A degree of spin polarisation near the Fermi level of 95.76 %, within 1.00 %, is wanted from one of 9 crystals that contain tungsten. Calculations with PBE in GPAW test the candidates one after another. All crystal structures had been relaxed with PBEsol before these calculations. The mean atomic mass of every candidate is known in advance. It is listed below.

```
candidate          mean atomic mass (u)
Sr2CuWO6 (Fm-3m)                  51.86
FeCo3Cu3W (P-4m2)                 75.89
CeWPb2S6 (P4/mmm)                 93.07
Co3Ir3W2 (Amm2)                  140.14
Co3Rh3W2 (Amm2)                  106.65
CrW3MoN5 (P3m1)                   76.95
CrW3CN3 (Pm)                      82.19
TiAl3CoW (Amm2)                   61.93
FeWMoB2 (Cmmm)                    71.45
```

For crystals that contain tungsten, earlier results show that a higher mean atomic mass mostly goes with a lower degree of spin polarisation near the Fermi level. This guides the choice.

The first calculation, for CrW3CN3, gives a degree of spin polarisation near the Fermi level of 15.22 %. The value is too low. Next comes TiAl3CoW, whose mean atomic mass is lower, at 61.93 u. It gives 24.11 %. That is too low. So we take a crystal with a lower mean atomic mass: Sr2CuWO6, at 51.86 u. It gives 96.28 %. This crystal fits. No further candidate is needed.